The biaxial strain in the (100) plane at which CaMgF4 (P4/mmm) has the wanted mean nearest-neighbour distance

Goal: find the biaxial strain in the (100) plane at which CaMgF4 (P4/mmm) has a mean nearest-neighbour distance of 2.2529 Å (±0.0010 Å). All runs used PET-OMat-S in UPET. Runs are only available at -2, -1, 0, +1 and +2 %.

Starting at 0 %: 2.2468 Å. So far the result is too low. Because stretching a crystal usually moves its atoms apart, the setting moves to +2 %, which gives 2.2533 Å. This is within the tolerance, and the search is done.